The task is to find the strain along [100] under uniaxial stress at which Li2CuW2O8 (P-1) has an effective electron mass of 1.130 mₑ, within 0.010 mₑ. The runs use revPBE in SIESTA 5.4.2. The atomic positions and cells were relaxed with PBE before this step. Only the following settings are available: -3, -1.5, 0, +1.5 and +3 %.

Start at 0 %. Result: 1.185 mₑ. The result exceeds the target. To find the direction, a second run is made at +3 %. Result: 1.333 mₑ. From the last two runs, a straight line puts the target at about -1.1 %. At -1.5 % the value is 1.131 mₑ. The target was 1.130 mₑ. This result is within the tolerance, so the search ends.